Which share of Al replaced by Ga gives Al3SbAs2 (Imm2) a volume per atom of 25.555 Å³, within 0.002 Å³? Runs with PBE in the unnamed plane-wave code settle it. You can run the calculation at 0, 16.7, 50, 83.3 and 100 %, but at no other setting.

At 50 %, the first result is 25.620 Å³. The value is too high, and with only one run the direction is open, so a second run is made at 16.7 %. Result: 25.559 Å³.

The step was in the right direction but fell short. Continuing to 0 % gives 25.555 Å³. That meets the target 25.555 Å³ within the tolerance. Search complete after three runs.

The table lists all runs described above in the order in which they were made.

| share replaced (%) | volume per atom (Å³) |
|---|---|
| 50 | 25.620 |
| 16.7 | 25.559 |
| 0 | 25.555 |